**Selecting crystals of space group P-3m1 by maximum zone-centre phonon frequency without LO shift**

Calculations with PBEsol in SIESTA 5.4.2, done one candidate at a time, are used to find which of 12 crystals of space group P-3m1 has a maximum zone-centre phonon frequency without LO shift of 327.5 cm⁻¹ within 10.0 cm⁻¹. The table lists the bulk modulus for each candidate, known from earlier calculations.

```
candidate  bulk modulus (GPa)
CdAuSn2                  68.5
LiAg2                    75.0
BaPb2As2                 36.8
CsKBr2                   14.6
Hg2SnS3                  80.8
ScGaCu2O4               155.7
Mg3P2                    63.6
BaPb2P2                  37.0
Cd2SnSe3                 68.0
SrAg2Se2                 57.0
KAu3Se2                  25.4
Ba2SrO3                  82.8
```

Within crystals of space group P-3m1, earlier results link a higher bulk modulus to a higher maximum zone-centre phonon frequency without LO shift in most cases, which guides the choice of candidates.

Starting with CsKBr2 gives 130.1 cm⁻¹.

The value is below the target. A candidate with a higher bulk modulus, SrAg2Se2 at 57.0 GPa, gives 172.0 cm⁻¹.

With the result too low, Ba2SrO3 is chosen for its higher bulk modulus of 82.8 GPa. It returns 413.2 cm⁻¹.

The last two points, taken on a straight line, suggest a bulk modulus of about 73.6 GPa. The best remaining match is LiAg2, with 75.0 GPa, and its result is 383.5 cm⁻¹.

Since the result exceeds the target, Mg3P2 follows, its bulk modulus being lower at 63.6 GPa. The result is 340.9 cm⁻¹.

Search outcome: based on the results so far and the rule that guided the search, the wanted crystal should have a bulk modulus between 57.0 GPa and 63.6 GPa. None of the untried candidates falls in that range. The closest result was that of Mg3P2, at 340.9 cm⁻¹.